Among 11 crystals of three elements, we search for one with a band gap of 1.085 eV within 0.100 eV, calculating each candidate separately with PBE0+D3(BJ) in the unnamed code. These values were computed on structures relaxed beforehand with PBE. The candidates, with their known mean atomic mass, are:

| candidate | structure | mean atomic mass (u) |
|---|---|---|
| ZnSnO3 | C2/m | 46 |
| MgZn3O4 | P3m1 | 36 |
| GaCuSe2 | I-42d | 73 |
| Ga3InSb4 | R3m | 101 |
| Ga3InAs4 | R3m | 78 |
| In3Sb2As | P3m1 | 110 |
| TaNb2N3 | Cm | 68 |
| Al7As6P | R3m | 48 |
| BaSnO3 | cubic perovskite | 61 |
| KInSe2 | I-42d | 78 |
| SiGeO4 | P2_1/c | 27 |

For crystals of three elements, a higher mean atomic mass mostly goes with a smaller band gap, as earlier results show. We use this to choose.

For TaNb2N3, the first candidate, the result is 1.312 eV. Too high, then. Next is GaCuSe2, whose mean atomic mass of 73 u is higher, and it yields 1.747 eV. For GaCuSe2, the outcome runs against the tendency, so mean atomic mass does not account for everything. The search goes on. To bring the value down, Ga3InAs4 is calculated (mean atomic mass 78 u, higher): 1.054 eV. That result matches the target of 1.085 eV, and the search stops after three runs.